Search across 13 crystals of space group Cm that contain nitrogen. Target Debye temperature: 564.95 K ± 7.00 K. Each candidate is run with PET-OMat-S+D3(BJ) in UPET 0.3.1.

Earlier calculations supply volume per atom for all candidates, listed below.

| candidate | volume per atom (Å³) |
|---|---|
| Sc2GaIn2N5 | 11.518 |
| Sc2AlIn2N5 | 11.235 |
| ScAlInN3 | 13.278 |
| YSc2In3N6 | 12.518 |
| TaNb2N3 | 10.826 |
| ScAl2Ga2InN6 | 12.182 |
| Al2GaIn2N5 | 12.529 |
| AlGa3In2N6 | 12.628 |
| B2PN | 9.504 |
| LaSc5GaN7 | 12.101 |
| AlGa2P2N | 16.771 |
| Al2Ga2InN5 | 11.788 |
| Sc2Al2GaInN6 | 12.638 |

Earlier results for crystals of space group Cm that contain nitrogen show that a larger volume per atom mostly comes with a lower Debye temperature. This guides the choice of candidate.

The first crystal calculated is AlGa2P2N, with a Debye temperature of 499.80 K.

Result too low. Next candidate ScAlInN3, volume per atom 13.278 Å³, smaller than before. Result 513.02 K.

This lies below the target. A crystal with a smaller volume per atom is tried next: YSc2In3N6, at 12.518 Å³. The result is 566.90 K.

This crystal is the one the search was looking for.